For Mg5ZnTe6 (P-31m), runs with PBEsol in VASP search for the strain along [0001] under uniaxial stress that brings the maximum zone-centre phonon frequency without LO shift to 278.28 cm⁻¹, within 1.00 cm⁻¹. Runs are possible only at -2, -1, 0, +1 and +2 %.

The search begins at 0 %, with a result of 291.45 cm⁻¹. With the value above target and no direction yet known, a run at +1 % follows and yields 284.28 cm⁻¹. Following a straight line through the last two runs leads to about +1.8 %. At +2 %, nearest to that, the result is 277.81 cm⁻¹. The target of 278.28 cm⁻¹ is met within the tolerance, and the search is complete after three runs.